Matching a target substitution energy among point defects in crystals that contain oxygen

To find which of 14 point defects in crystals that contain oxygen came to a substitution energy of -2.655 eV, within 0.400 eV, candidates were calculated singly in the unnamed plane-wave code with PBEsol.

The change in volume per atom of each candidate, known from earlier calculations, was as follows.

\begin{tabular}{lrrr}
\hline
candidate & crystal structure & defect & change in volume (\%) \\
\hline
MgZnO2 & P3m1 & Ga-doped, cell of 32 atoms & 0.90 \\
TaSbO5 & Pm & F-doped, cell of 28 atoms & 1.67 \\
TiFeO3 & R-3 & Co-doped, cell of 40 atoms & -0.10 \\
ZrO2 & P2\_1/c & Na-doped, cell of 24 atoms & 2.23 \\
ZnGa2O4 & spinel & Ge-doped, cell of 28 atoms & 2.97 \\
BaAl2O4 & P6\_322 & S-doped, cell of 42 atoms & 4.43 \\
CaCu2O3 & Pmmn & Sr-doped, cell of 48 atoms & 1.41 \\
LaNbO4 & I4\_1/a & Ge-doped, cell of 48 atoms & -0.50 \\
Al4Bi2O9 & Pbam & Ti-doped, cell of 30 atoms & -1.22 \\
Mg2ZnO3 & P-3m1 & Bi-doped, cell of 48 atoms & 4.93 \\
TaNbO5 & P2/m & H-doped, cell of 28 atoms & 5.04 \\
CaTiGeO5 & C2/c & Ta-doped, cell of 32 atoms & 1.24 \\
LaYCuAuO4 & P-6m2 & Mn-doped, cell of 48 atoms & 0.26 \\
Fe2TeSO8F2 & C2 & Mg-doped, cell of 28 atoms & 0.06 \\
\hline
\end{tabular}

In earlier results for point defects in crystals that contain oxygen, those with a larger change in volume per atom tended to have a higher substitution energy. Candidates were chosen with this in mind.

The first candidate was Mn-doped LaYCuAuO4, whose substitution energy came out as 0.213 eV.

To bring the value down, Ti-doped Al4Bi2O9 was calculated next, its change in volume per atom being -1.22 % and thus smaller. The result was -2.406 eV.

The crystal therefore met the requirement, and the search stopped here.